The aim is a minimum direct gap of 0.78 eV (tolerance 0.02 eV) for Cs2Ge2Br3Cl3 (P-4m2), to be reached by varying the pressure. Calculations use SCAN in VASP 6.6.1. Prior relaxation of the structures used PBE. Runs can be carried out only at 0, 0.5, 1, 1.5 and 2 GPa, with no intermediate settings.

The first run, at 1 GPa, gives 0.82 eV.

With the result above the target and only one point available, a run at 0.5 GPa tests the direction. It returns 0.91 eV.

That step was in the wrong direction. A run on the opposite side, at 1.5 GPa, yields 0.73 eV.

The target of 0.78 eV is bracketed by the neighbouring settings 1 GPa and 1.5 GPa, and no setting lies in between. Of the two, 1 GPa comes closer with 0.82 eV, still outside the tolerance. Linear interpolation suggests about 1.22 GPa.